Here are 8 films with (11-20) faces that contain sulfur. We want one whose ionisation energy comes to 5.606 eV, within 0.050 eV. Candidates are calculated one after another with PBEsol in VASP.

Each candidate's mean nearest-neighbour distance is already known from past calculations. The table gathers them in one place.

| candidate | crystal structure | film | mean nearest-neighbour distance (Å) |
|---|---|---|---|
| ZnS(11-20) | R3m | 7.6 Å | 2.26 |
| Zn3Cd2Se2S3(11-20) | R3m | 6.0 Å | 2.34 |
| Ga4CdAs4S(11-20) | R3m | 8.0 Å | 2.41 |
| NaGdSeS(11-20) | R3m | 8.1 Å | 2.70 |
| In2CS(11-20) | R3m | 7.6 Å | 2.23 |
| SrCa4S5(11-20) | R-3m | 4.0 Å | 2.65 |
| Ge4SnTe2S3(11-20) | R3m | 8.1 Å | 2.53 |
| ZnGaPS(11-20) | R3m | 3.8 Å | 2.26 |

The choice of candidates draws on a trend seen in films with (11-20) faces that contain sulfur. There, a larger mean nearest-neighbour distance mostly goes with a lower ionisation energy.

First up is SrCa4S5(11-20), with a result of 4.880 eV. The result falls short. We turn to a crystal with a smaller mean nearest-neighbour distance: Ga4CdAs4S(11-20), at 2.41 Å. Its result is 5.159 eV. This is below the target. A candidate with a smaller mean nearest-neighbour distance should help, and ZnS(11-20) has one, at 2.26 Å. Its result is 6.140 eV. Following a straight line through the last two points leads to a mean nearest-neighbour distance of about 2.34 Å. Among the remaining crystals, Zn3Cd2Se2S3(11-20) is closest, at 2.34 Å. It yields 5.974 eV. What the search needed was a crystal with a mean nearest-neighbour distance between 2.34 Å and 2.41 Å. Both the results so far and the rule guiding the search point to that range. Among the candidates not yet tried, none lies inside it. Zn3Cd2Se2S3(11-20) came nearest, with 5.974 eV.